Target: a minimum direct gap of 1.5 eV, within 0.1 eV. Candidates: 14 crystals that contain zinc. Method: LDA in GPAW 26.7.0, one calculation at a time. The crystal structures were relaxed beforehand with a different method, PBEsol.

Candidates and their known mean atomic mass:

| candidate | structure | mean atomic mass (u) |
|---|---|---|
| ZnCdGePbO6 | R3 | 55 |
| Sr2ZnMoO6 | I4/m | 43 |
| CaZnSeS | R3m | 54 |
| ZnGeN2 | P2_1/c | 42 |
| ZnCoSiO4 | Imma | 31 |
| MgZnAl4O8 | F-43m | 23 |
| ZnAl2Se4 | I-4 | 62 |
| KLiZnTe2 | I-4m2 | 73 |
| MgZnHg2Te4 | Pmm2 | 125 |
| MgZn5Te3S3 | P3m1 | 69 |
| ZnGeN2 | I-42d | 42 |
| Zn5Te4Se | I-4 | 92 |
| ZnPbSeS | P3m1 | 96 |
| TiZn2SnO6 | R3 | 39 |

For crystals that contain zinc, a higher mean atomic mass mostly goes with a smaller minimum direct gap. We use this to pick the next candidate.

First candidate: Sr2ZnMoO6, giving 2.4 eV. The result is above the target. So the next pick is ZnAl2Se4, with a higher mean atomic mass of 62 u. It gives 2.1 eV. The last two results define a straight line. It meets the target near a mean atomic mass of 100 u. Closest left: ZnPbSeS, at 96 u, giving 1.1 eV. Linear estimate from the last two results: a mean atomic mass of about 82 u. The nearest remaining candidate is KLiZnTe2 (73 u). Result: 1.5 eV. This is the crystal that was sought.